We look for the thickness of a film with (10-10) faces that brings the minimum direct gap of LiGaS2 (P-3m1) to 1.76 eV, within 0.01 eV, calculating each setting with PBE+D3(BJ) in GPAW. Structural relaxation was done beforehand, with PBEsol. Only the settings 9.2, 12.2, 15.3 and 18.3 Å are available, so the search is limited to these values.

We start at 18.3 Å and get 1.57 eV. The value from the first run, made at the extreme setting, is too low. With only one direction left, we take 15.3 Å next. The result is 1.61 eV. The step helped but was too small. A run further along, at 12.2 Å, gives 1.67 eV. The value moved toward the target without reaching it, so we continue to 9.2 Å and get 1.76 eV. With 1.76 eV at 9.2 Å, the target is met. In total we needed four runs.